The aim is to find the shear strain between [001] and [100] at which the electronic permittivity of MgSiAs2 (I-42d) reaches 8.930, to within 0.004. Calculations with EV93 in VASP are used for this. Each structure had first been relaxed with r2SCAN. The available settings are limited to 0, +1.8, +3.6 and +5.4 %.

At +1.8 %, the first result is 8.939. As the value is too high and the direction is not yet known, the next run is at +5.4 %. It yields 9.025.

That moved away from the target. Going the other way, to 0 %, gives 8.929. The result is close enough to the target, and no further runs are needed.